The aim is to find the strain along [100] under uniaxial stress at which the effective hole mass of W4Te7Se (Pm) comes to 1.280 mₑ, within 0.006 mₑ. Calculations with LDA in SIESTA 5.4.2 are used for this. Structural relaxation had been carried out earlier with r2SCAN+rVV10, not with the method of these calculations. The runs are restricted to the settings 0, +0.8, +1.6 and +2.4 %. Intermediate values cannot be computed.

The initial run at +1.6 % gives a value of 1.193 mₑ. This is too low. One run does not show which direction to take, so a second run is made at +2.4 %. It gives 1.157 mₑ. By a linear estimate from the last two runs, the target lies near -0.33 %. The closest available setting, 0 %, gives 1.280 mₑ. The result lies within the tolerance of the target value, so the search is complete after three runs.